Our target is a volume per atom of 19.737 Å³, with a tolerance of 0.800 Å³. The candidates are 11 crystals of space group P3m1. We compute their volumes per atom one by one with AM05 in ABINIT.

The following table lists the mean atomic mass of each candidate, which is known beforehand.

| candidate | mean atomic mass (u) |
|---|---|
| SiSn7 | 107.38 |
| HfSiC2 | 57.65 |
| ScAlBN3 | 20.79 |
| AlInBN3 | 32.44 |
| AlGaBN3 | 24.92 |
| AlBSbP | 47.63 |
| YAlBN3 | 28.12 |
| InBSbP | 69.59 |
| GaAlN2 | 31.18 |
| GaBSbP | 58.32 |
| Mg2TeSe | 63.80 |

For crystals of space group P3m1, earlier results link the mean atomic mass to the volume per atom. A higher mean atomic mass mostly comes with a larger volume per atom. The search follows this trend.

First we take HfSiC2. Its volume per atom is 12.943 Å³. The result falls short of the target. The next candidate should have a higher mean atomic mass. We take InBSbP, whose mean atomic mass is 69.59 u, and obtain 21.496 Å³. A linear estimate from the last two results suggests a mean atomic mass of about 67.13 u. Among those left, Mg2TeSe is nearest, at 63.80 u. Its result is 30.012 Å³. The result for Mg2TeSe moved away from the target. This goes against the rule of thumb. Clearly the mean atomic mass is not all that counts. We continue the search. We are above the target. We therefore move to a lower mean atomic mass. The candidate GaBSbP has 58.32 u and gives 19.007 Å³. The tolerance is met. We have found the crystal after four runs.